# The band gap of crystals of space group Pm that contain sulfur and the choice of a crystal

Here the search runs over 13 crystals of space group Pm that contain sulfur. The aim is a band gap of 0.7 eV, within 0.1 eV, and each candidate is calculated separately with PBEsol+D3(BJ) in GPAW 26.7.0. Before these calculations were made, the structures were relaxed with PBE+D3(BJ), a different method.

For every candidate the mean atomic mass is already known, and the table below lists it.

```
candidate      mean atomic mass (u)
Ga4Se3S                        68.5
Bi2Sb2Se3S3                    99.5
Sb4Te4SeS                     110.8
Ga2In6Se5S3                    82.5
Sn4Te5SeS2                    104.7
Bi2Sb2TeSe3S2                 109.0
Ga4In4Se5S3                    76.8
Bi2SeS2                       112.2
Sn4TeSe5S2                     88.5
Al4Se3S                        47.1
In4Se3S                        91.0
In2SeS                         85.2
Sn2SeS3                        68.8
```

In earlier results for crystals of space group Pm that contain sulfur, the crystals whose mean atomic mass is higher mostly have a band gap that is smaller. This trend guides the choice.

First we calculate In4Se3S, which gives 0.3 eV. The value falls short, so we pick Ga4Se3S, whose mean atomic mass is lower at 68.5 u. It yields 0.9 eV. A straight line through the last two results puts the target at a mean atomic mass of about 76.0 u. Of the remaining candidates, Ga4In4Se5S3 comes nearest, at 76.8 u, and it gives 0.5 eV. Joining the last two results by a straight line, we expect the target at a mean atomic mass of about 72.7 u. Among those left, Sn2SeS3 (68.8 u) is nearest and gives 0.6 eV. Its result lies within the tolerance of the target, so this is the crystal sought, found after four runs.